### Screening single layers for a given value of ionisation energy

Which of 12 single layers has an ionisation energy of 5.93 eV, within 0.10 eV? The ionisation energy is calculated with HSE03 in VASP 6.6.1, one candidate at a time. The crystal structures had been relaxed with PBEsol before these calculations. The table below collects the band gap of the candidates, as found in earlier calculations.

| candidate | band gap (eV) |
|---|---|
| ZrHfP2ICl | 1.59 |
| CoCl2 | 3.56 |
| Mg2Zn2Br7Cl | 4.82 |
| SnSb2Te4 | 0.68 |
| MgZnBrCl3 | 5.36 |
| MoS2 | 2.14 |
| ZrTi3Se4S4 | 0.16 |
| TiCdBr6 | 2.42 |
| Ga3As2N | 1.04 |
| WTe2 | 1.56 |
| Hf3SnSe7S | 0.69 |
| GeSnSb4S8 | 0.74 |

The search is guided by earlier results for single layers, in which those with a larger band gap mostly also have a higher ionisation energy.

1. Starting with MoS2, the calculation gives 6.20 eV.
2. This is above the target, and ZrHfP2ICl is chosen next for its smaller band gap of 1.59 eV. It yields 5.90 eV.

This is the crystal sought, since its result meets the target of 5.93 eV.